**MoP (WC type): finding the pressure that gives the wanted volume per atom**

Using MACE-MPA-0 in MACE, I searched for the pressure at which MoP (WC type) has a volume per atom of 13.6 Å³, within 0.1 Å³. As for the grid, it covers 0, 2.5, 5 and 10 GPa and nothing in between, since no other settings could be run.

At 0 GPa, the first calculation comes out at 14.2 Å³. The value so far is too high. Since pressure lowers the volume per atom, the next setting to try is 2.5 GPa, which gave 14.0 Å³. That moved the right way but not far enough, so the next run is at 10 GPa, further on. It gives 13.7 Å³. That is within tolerance of the target, so the search stops here.